We look for a crystal with a minimum direct gap of 0.99 eV, allowing 0.10 eV. There are 11 candidates, all crystals that contain oxygen. The calculations use LDA in the unnamed code, one candidate at a time. Before these calculations, the structures were relaxed with PBE.

The table below gives the known mean atomic mass of each candidate.

| candidate | structure | mean atomic mass (u) |
|---|---|---|
| Ti3Se2O4 | C2 | 40.6 |
| CaSnB2O6 | R-3 | 27.6 |
| SrSnB2O6 | R-3 | 32.4 |
| ZnSnO3 | R3c | 46.4 |
| Mg2ZnHgO4 | Amm2 | 47.3 |
| Mg2ZnCdO4 | Amm2 | 36.3 |
| Mg2ZnGeO4 | Amm2 | 31.3 |
| LiNO3 | R-3c | 13.8 |
| MgSnB2O6 | R-3 | 26.1 |
| AgNO3 | R-3c | 34.0 |
| NaNO3 | R-3c | 17.0 |

We choose by mean atomic mass. For crystals that contain oxygen, a higher mean atomic mass has mostly gone with a smaller minimum direct gap.

Start with Mg2ZnCdO4. The result is 1.44 eV.

The result is above the target. We pick a crystal with a higher mean atomic mass. This is ZnSnO3, at 46.4 u. It gives 0.98 eV.

This crystal fits. The search stops here.